At what pressure does the lattice parameter c of Al7CoCu4 (Cmm2) come to 8.3536 Å, within 0.0200 Å? To find out, calculations were run with LDA in CP2K 2026.2. Calculations are available only at the settings 0, 4, 8 and 16 GPa.

The initial run is made at 0 GPa and gives 8.4416 Å. The value so far is too high. Since pressure usually shortens the lattice parameters, the next run used 4 GPa, which gave 8.3432 Å. Since this value is within the tolerance of the target value, no further runs are needed. Interpolation between the runs suggests that 8.3536 Å is reached precisely at about 3.58 GPa.